We set out to find which of 14 crystals of space group I-42m that contain oxygen has a density of 6.22 g/cm³, within 0.07 g/cm³, calculating the density with r2SCAN in GPAW for one candidate at a time.

Below, each candidate appears with its mean atomic mass, which was available from the outset.

```json
[
  {"candidate": "KLaNb2O6", "mean atomic mass (u)": 46},
  {"candidate": "Ti2InAgO6", "mean atomic mass (u)": 41},
  {"candidate": "LaYAl2O6", "mean atomic mass (u)": 38},
  {"candidate": "Zr3HfO8", "mean atomic mass (u)": 48},
  {"candidate": "NaLaSn2O6", "mean atomic mass (u)": 50},
  {"candidate": "ZrAl2PbO6", "mean atomic mass (u)": 45},
  {"candidate": "SrZrAl2O6", "mean atomic mass (u)": 33},
  {"candidate": "KNb2BiO6", "mean atomic mass (u)": 53},
  {"candidate": "CaRu2PbO6", "mean atomic mass (u)": 55},
  {"candidate": "CaZn3O4", "mean atomic mass (u)": 38},
  {"candidate": "BaZrAl2O6", "mean atomic mass (u)": 38},
  {"candidate": "SrHfAl2O6", "mean atomic mass (u)": 42},
  {"candidate": "KYNb2O6", "mean atomic mass (u)": 41},
  {"candidate": "NaLaZr2O6", "mean atomic mass (u)": 44}
]
```

The selection was guided by the trend seen earlier for crystals of space group I-42m that contain oxygen, in which a higher mean atomic mass mostly comes with a higher density. We began with SrHfAl2O6 and obtained a density of 6.80 g/cm³. That was higher than wanted, so the search continued with LaYAl2O6, which has a lower mean atomic mass at 38 u. Its result was 5.94 g/cm³. Since the value lay below the target, the next candidate was Ti2InAgO6, which has a higher mean atomic mass of 41 u, and its calculation returned 6.20 g/cm³. That matches the target of 6.22 g/cm³, and the search was complete.